In this example we search for a value of the share of Se replaced by S. At that value, the volume per atom of CdSe (zinc blende) should be 28.9 Å³, give or take 0.2 Å³. We use PET-MAD-S 1.6 in UPET 0.3.1 for every run. Only the following settings can be chosen for a run: 0, 25, 50, 75 and 100 %.

First we try 50 %. We obtain 27.0 Å³. The result is below the target. We do not yet know the direction to move. We try 25 % and get 27.9 Å³. The result got closer to the target. It still has not reached it. We go on to 0 % and get 28.9 Å³. This value lies within the tolerance. The search ends after three runs.